This search concerned the strain along [110] under uniaxial stress needed for AlInP2 (P-4m2) to reach a uniaxial stress of -0.548 GPa, within 0.100 GPa. The uniaxial stress was calculated with PBE, using GPAW. Only the settings -1.6, -0.8, +0.8 and +1.6 % were available for the runs.

The first run, at +0.8 %, gave 0.571 GPa. At this stage the result was too high. It is known that more stretching needs more tensile stress, so the search moved to -1.6 %. There the value was -1.080 GPa.

A linear estimate from the last two runs put the target at about -0.83 %, so the next run was made at the nearest available setting, -0.8 %. It gave -0.550 GPa. The result lay within the tolerance of the target, so the search for -0.548 GPa was complete after three runs.